Using PBEsol in GPAW 26.7.0, we calculate the minimum direct gap of 12 crystals that contain silicon one by one until a value of 4.262 eV, within 0.200 eV, is found. The geometries entering these calculations come from an earlier relaxation with HSE06. The mean atomic mass of each candidate is already known and is listed in the table below.

```
candidate      structure  mean atomic mass (u)
CdCuAgSiTe4          I-4                102.79
SiS2               I-42d                 30.74
SiPbO4             F-43m                 49.88
Cu2HgSiTeSeS2         Cm                 78.31
CdCu2SiS4         Pmn2_1                 49.48
SnSiO4             F-43m                 35.13
TiSiO4             F-43m                 23.32
Ag2SiSe3          Cmc2_1                 80.12
HfSiO4             F-43m                 45.10
ZrSiO4             F-43m                 30.55
SiGeO4             F-43m                 27.45
SiO2               I-42d                 20.03
```

For crystals that contain silicon, earlier results indicate that the minimum direct gap is mostly smaller where the mean atomic mass is higher. The choice of candidates follows this trend.

Starting with Ag2SiSe3, we obtain a minimum direct gap of 0.724 eV. Since the value is too low, we choose SnSiO4, which has a lower mean atomic mass of 35.13 u. The calculation yields 3.030 eV. This is too low, so the next candidate should have a lower mean atomic mass. We take TiSiO4, with a mean atomic mass of 23.32 u, and obtain 4.255 eV. This crystal therefore meets the target of 4.262 eV within the tolerance, and the search ends after three runs.